The task is to find, among 14 crystals that contain lead, a crystal whose maximum zone-centre phonon frequency without LO shift is 1014 cm⁻¹. A deviation of 30 cm⁻¹ is allowed. The calculations use PET-MAD-S 1.6 in UPET, one crystal after another. We start from the mean atomic mass, which is known for all candidates:

| candidate | structure | mean atomic mass (u) |
|---|---|---|
| K2SiPbTe4 | C2/m | 103.0 |
| GeSn2Pb | P3m1 | 129.3 |
| ScPb2PSe6 | Fm-3m | 96.4 |
| Au3Pb | Pmmn | 199.5 |
| Pb11Bi | Pmm2 | 207.3 |
| Au2GePbSe4 | I-4 | 123.7 |
| Si5Sn3Pb6 | R3m | 124.3 |
| Si3PbC4 | Pmm2 | 42.4 |
| Si4GePbN8 | Pm | 36.0 |
| CdPb4Se5 | I-4m2 | 133.6 |
| K2SnPbCl6 | P4/mmm | 61.7 |
| ZnPbSeS | R3m | 95.9 |
| MgPbAsP | R3m | 84.4 |
| SnPbAs2 | P-6m2 | 118.9 |

What do earlier results tell us? For crystals that contain lead, the maximum zone-centre phonon frequency without LO shift is mostly lower when the mean atomic mass is higher. We pick candidates with this in mind.

For Si5Sn3Pb6, the first candidate, we get 429 cm⁻¹. We are too low. A crystal with a lower mean atomic mass should help. Si4GePbN8 has 36.0 u and gives 1021 cm⁻¹. This is the crystal sought. We found it after two runs.